Pressure and the Fermi velocity of TaB2 (P6/mmm)

This search determines the pressure that brings the Fermi velocity of TaB2 (P6/mmm) to 9.180 ×10⁵ m/s (tolerance 0.010 ×10⁵ m/s). Each run is an r2SCAN calculation in Quantum ESPRESSO. The geometries come from a prior relaxation with PBEsol. Runs are available only at 0, 3, 6 and 9 GPa.

A first calculation at 0 GPa yields 8.976 ×10⁵ m/s. A run at one limit of the range gave a value that is too low. The search can only move inward from there. Next comes 3 GPa, with a result of 9.079 ×10⁵ m/s. A linear estimate from the last two runs puts the target near 5.9 GPa. The closest setting available is 6 GPa, and it yields 9.178 ×10⁵ m/s. This is within the tolerance, and the search ends.

The complete set of runs, in the order they were made, appears in the table below.

```
pressure (GPa)  mean Fermi velocity (×10⁵ m/s)
0                                        8.976
3                                        9.079
6                                        9.178
```